## A target band gap among crystals of space group Pmc2_1

The question is which of 12 crystals of space group Pmc2_1 has a band gap of 4.16 eV, within 0.10 eV. I calculated the band gap with r2SCAN in VASP 6.6.1, one candidate at a time. Earlier calculations give the following mean nearest-neighbour distance for the candidates:

| candidate | mean nearest-neighbour distance (Å) |
|---|---|
| InCuSnO4 | 2.106 |
| LiTeH | 2.055 |
| GaAlP2 | 2.362 |
| TiSiO4 | 1.679 |
| In2AsP | 2.579 |
| ZrNiSi2 | 2.442 |
| YTaSiGe | 2.620 |
| ZnGaNO | 1.922 |
| GaAlAs2 | 2.452 |
| HfTi3Si4 | 2.495 |
| GaAlN2 | 1.902 |
| CdHgS2 | 2.552 |

The earlier results for crystals of space group Pmc2_1 point to a trend: a larger mean nearest-neighbour distance mostly goes along with a smaller band gap. That's what guides the choice here.

1. The first candidate is GaAlN2, and its band gap comes out at 3.56 eV.
2. The value falls short, so the search moves to a smaller mean nearest-neighbour distance. TiSiO4, with 1.679 Å, comes out at 4.20 eV.

This crystal fits 4.16 eV, which means the search is over after two runs.